The question here is which strain along [1-100] under uniaxial stress brings the volume per atom of TaWSe4 (P-3m1) to 20.72 Å³, with a tolerance of 0.02 Å³. The runs were done with PBE+D3(BJ) in VASP. Only the settings -1.6, -0.8, 0, +0.8 and +1.6 % are available for runs.

The first run, at 0 %, gives 20.63 Å³. Because stretching a crystal usually gives it more volume, a value that is too low calls for +0.8 % next. This run gives 20.73 Å³. This result is close enough to 20.72 Å³, so we stop here. Between the runs, exactly 20.72 Å³ is reached at about +0.720 %, by interpolation.